Matching a target density within crystals of space group P-4

We search among 13 crystals of space group P-4 for a crystal with a density of 10.2 g/cm³, within 0.3 g/cm³. We calculate the density for one candidate at a time with MACE-MPA-0 in MACE. The following table gives the known mean atomic mass of each candidate.

| candidate | mean atomic mass (u) |
|---|---|
| Ba2Ca2HfTi3O12 | 43.4 |
| Ga3In5N8 | 56.0 |
| MgGeAsP | 50.7 |
| Pd8PI | 100.9 |
| Al3Ga3In2N8 | 39.5 |
| Pd8SbI | 110.0 |
| MgCdSi2As2P2 | 50.6 |
| Na6SbPS8 | 34.2 |
| AlGa3In4N8 | 50.5 |
| Si3SnO8 | 27.6 |
| SrCa3Hf2Sn2O12 | 49.7 |
| La2Y2ScAl3O12 | 38.7 |
| Si3GeO8 | 23.7 |

Among crystals of space group P-4, earlier results indicate that the mean atomic mass and the density mostly rise together, with a higher mean atomic mass pointing to a higher density. This guides the search.

1. We start with Si3SnO8 and obtain a density of 2.7 g/cm³.
2. This is too low, so we turn to a crystal with a higher mean atomic mass: Pd8PI, with a mean atomic mass of 100.9 u, gives 10.1 g/cm³.

This crystal is therefore the one we look for, and the search ends.